Matching a wanted bulk modulus within a set of crystals that contain potassium

Calculations with SevenNet-l3i5 in SevenNet were made one candidate at a time to find which of 12 crystals that contain potassium had a bulk modulus of 117 GPa, with a tolerance of 6 GPa.

Previous calculations supplied the volume per atom of all candidates, which are set out in the following table.

```
candidate                 volume per atom (Å³)
KSn2BiO6 (Amm2)                           14.1
KPbF3 (cubic perovskite)                  22.7
KNa2AsO4 (I-42m)                          15.8
CsK3Br4 (Im-3m)                           36.0
KLaSn2O6 (P4/mmm)                         13.8
KLaHf2Se6 (P4/mmm)                        28.2
K6TaNbO16 (C2)                            16.1
KNaNb2O6 (R3m)                            13.4
KLaTi2O6 (Fm-3m)                          12.2
KNaNbVO6 (Pmmm)                           12.1
K2LiOs2O6 (R-3)                           14.1
K2Ge2CS (P3m1)                            21.5
```

The selection was guided by earlier results for crystals that contain potassium, in which the bulk modulus was mostly lower where the volume per atom was larger.

The first crystal calculated was KPbF3. Its bulk modulus came out at 42 GPa. This was too low, so a crystal with a smaller volume per atom was taken next: KLaTi2O6, whose volume per atom was 12.2 Å³. It gave 171 GPa. A linear estimate from the last two results placed the target near a volume per atom of 16.6 Å³. The closest remaining candidate was K6TaNbO16, with 16.1 Å³, which gave 31 GPa. A straight line through the two most recent results met the target at a volume per atom of about 13.7 Å³. Since KLaSn2O6 came nearest with 13.8 Å³, it was taken next and gave 147 GPa. Since the result was too high, the search moved to KNa2AsO4, a crystal with a larger volume per atom of 15.8 Å³. Its value was 40 GPa. Since the result was too low, the search moved to KSn2BiO6, a crystal with a smaller volume per atom of 14.1 Å³. Its value was 114 GPa. It was thus the crystal that had been looked for, with a result matching the target of 117 GPa.